# A target mean nearest-neighbour distance among crystals that contain germanium

The question is which of 11 crystals that contain germanium has a mean nearest-neighbour distance of 1.792 Å, within 0.040 Å. We calculate the mean nearest-neighbour distance one candidate at a time, with LDA in CP2K 2026.2. Each candidate's mean atomic mass is known in advance. Here they are.

```
candidate,structure,mean atomic mass (u)
Cd2GeSnAs4,P1,89.48
SiGeO4,P-42_1m,27.45
SiGe4SnN8,Pm,39.24
CdGeAsP,I2_12_12_1,72.73
Ge3P4,P31c,48.83
Ge3SnTe4,R3m,105.88
GeSb2Te2Se2,R3m,104.18
Si2GeSn3N8,Cm,42.64
GeSn3Se6S2,P-3m1,80.56
Ge5Sn3,Pmm2,89.91
ZrNiGe,half-Heusler,74.18
```

Among crystals that contain germanium, a higher mean atomic mass has mostly gone with a larger mean nearest-neighbour distance in earlier results. We use this to decide which candidate to try.

For GeSn3Se6S2, the first candidate, the mean nearest-neighbour distance is 2.628 Å. That is too high, so we turn to a crystal with a lower mean atomic mass: SiGeO4, whose mean atomic mass is 27.45 u. It gives 1.778 Å. SiGeO4 meets the target with 1.778 Å, after two runs.